# Screening crystals that contain tantalum for longitudinal speed of sound

The aim is a crystal among 9 crystals that contain tantalum whose longitudinal speed of sound is 7.67 km/s, within 0.10 km/s. The longitudinal speed of sound is obtained with PET-OMat-S in UPET for one candidate after another.

Earlier calculations provide the mean nearest-neighbour distance of all candidates. They are listed here.

| candidate | structure | mean nearest-neighbour distance (Å) |
|---|---|---|
| TaNb2B2 | P4/mbm | 2.24 |
| ZrTaSi2 | P4/mmm | 2.63 |
| TaNb3PN3 | Pm | 2.29 |
| Ti2Ta2VN5 | P-6m2 | 2.15 |
| Ta3VP4 | Pmm2 | 2.48 |
| Ta3Si5Ge | C2 | 2.59 |
| Ta2Co9W | R3m | 2.49 |
| TaMo3N4 | P-3m1 | 2.18 |
| HfTaN | Pm | 2.19 |

Earlier data on crystals that contain tantalum show that the longitudinal speed of sound is mostly lower where the mean nearest-neighbour distance is larger. This holds for crystals that contain tantalum and directs the search.

1. TaNb3PN3 comes first and gives a longitudinal speed of sound of 7.27 km/s.
2. With the value too low, the next candidate is TaNb2B2, with a smaller mean nearest-neighbour distance (2.24 Å). It yields 6.87 km/s.
3. The result for TaNb2B2 moved away from the target, against the rule of thumb. So the mean nearest-neighbour distance is not all that counts, and the search goes on. Since the value is below the target, Ti2Ta2VN5 is chosen for its smaller mean nearest-neighbour distance of 2.15 Å. Its result is 7.66 km/s.

This crystal meets the target of 7.67 km/s, so the search stops here.